**Tuning the maximum zone-centre phonon frequency without LO shift of Mg (hcp) through the biaxial strain in the (10-10) plane**

The aim of this part of the work was to locate the biaxial strain in the (10-10) plane for which the maximum zone-centre phonon frequency without LO shift of Mg (hcp) equals 207.16 cm⁻¹ within a tolerance of 2.00 cm⁻¹. The calculations were carried out with PET-OMAD-S in UPET. Since runs are possible only at 0, +1.5, +3 and +4.5 %, the answer is restricted to these values.

Starting at 0 %, we obtain 250.28 cm⁻¹. With the first run at the edge of the range giving too high a value, the search could continue in one direction only, and the run at +1.5 % then gave 236.90 cm⁻¹. The straight line defined by the last two results crosses the target at approximately +4.8 %, so the next run was made at +4.5 %, the nearest available setting. It yields 207.33 cm⁻¹. This is close enough to the target of 207.16 cm⁻¹ to fall within the tolerance, which ended the search.